I ask which of 9 crystals of space group R3m that contain nitrogen has a Fermi velocity of 6.46 ×10⁵ m/s, within 0.09 ×10⁵ m/s, and calculate the Fermi velocity one candidate at a time with PBE in CP2K. The geometries come from an earlier relaxation with PBEsol, not from the method used for the properties. The mean atomic mass is already known for every candidate and is listed below.

```
candidate,mean atomic mass (u)
HfNbCN,74.4
NaTiBrN,41.2
ZrNbCN,52.5
HfTiCN,63.1
VWCN,65.2
NbSiCN,36.8
TaNbCN,75.0
HfTiN2,63.6
TiNbCN,41.7
```

Since earlier results for crystals of space group R3m that contain nitrogen mostly pair a higher mean atomic mass with a higher Fermi velocity, I use the mean atomic mass to pick which candidate to try.

1. The first candidate is ZrNbCN, for which I obtain 6.77 ×10⁵ m/s.
2. With the result above the target, I move to TiNbCN, whose mean atomic mass of 41.7 u is lower. The calculation gives 6.41 ×10⁵ m/s.

This crystal is the one sought, as its value is close enough to 6.46 ×10⁵ m/s to meet the tolerance.